Search over biaxial strain in the (0001) plane for GaInP2 (R3m): the in-plane stress should come to -2.9 GPa within 0.3 GPa. Calculations: PET-OMAD-S, UPET 0.3.1. Only the settings -2, -1, +1 and +2 % are open for runs.

The first run, at +2 %, gives 2.8 GPa. The last result is too high, and more stretching needs more tensile stress. The next run therefore uses +1 % and gives 1.4 GPa. Drawing a straight line through the last two results gives about -2.1 %. -2 % is the nearest setting and yields -3.0 GPa. This is within the tolerance, so the search ends.